Tuning the maximum zone-centre phonon frequency without LO shift of SnSeS (single layer) by biaxial strain in its plane

Using VASP with PBEsol, we searched for the biaxial strain in its plane that brought the maximum zone-centre phonon frequency without LO shift of SnSeS (single layer) to 317.8 cm⁻¹, within a tolerance of 1.0 cm⁻¹. Only the settings -1.2, 0, +1.2 and +2.4 % were available for the calculations.

At 0 %, the initial run resulted in 325.7 cm⁻¹.

The first value was too high. To find the direction of change, a run at +1.2 % was added, yielding 317.9 cm⁻¹.

The target of 317.8 cm⁻¹ was thus met within the tolerance, and no further runs were made.